Target for this search: a density of 4.62 g/cm³ for Cd2AsCl (P3m1), within 0.01 g/cm³, set by choosing the biaxial strain in the (0001) plane. The runs are done with PBE in CP2K 2026.2. We can run the calculations at -3.6, -2.4, -1.2 and 0 %, and at no other settings.

The first run, at -2.4 %, gives 4.57 g/cm³.

Our value at this stage is too low, and stretching a crystal usually lowers its density. The next setting is therefore -3.6 %, with a result of 4.62 g/cm³.

That is close enough to 4.62 g/cm³, and the search stops after two runs.